Looking for the right maximum gap near the Fermi level among point defects in crystals that contain aluminium

Which of 12 point defects in crystals that contain aluminium has a maximum gap near the Fermi level of 2.869 eV, within 0.100 eV? To find out, we calculate the maximum gap near the Fermi level with PBEsol in VASP 6.6.1, one candidate at a time. Previous calculations provide a starting point: the distance to the site's neighbours of each candidate, shown here.

| candidate | crystal structure | defect | mean distance to neighbours (Å) |
|---|---|---|---|
| Al2Ga3As4P | R3m | 6.25% S | 2.4607 |
| Al3AsP2 | P3m1 | Ti-doped, cell of 24 atoms | 2.4177 |
| AlInCdO4 | R3m | 6.25% Cl, +1.5% biaxial strain in the (0001) plane | 2.2891 |
| Al2TeSe | – | P-doped, sheet, cell of 36 atoms | 2.3654 |
| Sc2AlN3 | Immm | 6.67% Si, −1.5% biaxial strain in the (001) plane | 2.3681 |
| AlN | P6_3/mmc | In-doped, cell of 32 atoms | 2.1322 |
| Zn2Al3GaO8 | R-3m | F-doped, cell of 28 atoms | 2.1259 |
| Al2InSb3 | P3m1 | 16.7% Zn | 2.5989 |
| Al3Ga2AsP4 | R3m | Pb-doped, cell of 30 atoms | 2.6715 |
| Al2AsP | P-4m2 | Si-doped, cell of 32 atoms | 2.4470 |
| Al3InAs4 | Cm | 16.7% Zn | 2.4475 |
| AlBAs2 | I2_12_12_1 | Se-doped, cell of 32 atoms | 2.2436 |

Earlier results for point defects in crystals that contain aluminium offer a useful guide: those with a larger distance to the site's neighbours mostly have a smaller maximum gap near the Fermi level. The first candidate is Sc2AlN3 with 6.67% Si, with a maximum gap near the Fermi level of 0.231 eV. That falls short of the target, which points to a smaller distance to the site's neighbours. The choice is F-doped Zn2Al3GaO8, with a distance to the site's neighbours of 2.1259 Å, and it comes out at 3.018 eV. A straight line through the last two results puts the target at a distance to the site's neighbours of about 2.1388 Å. Of the crystals left, In-doped AlN comes closest, at 2.1322 Å, and it gives 2.894 eV. This is the crystal we were looking for.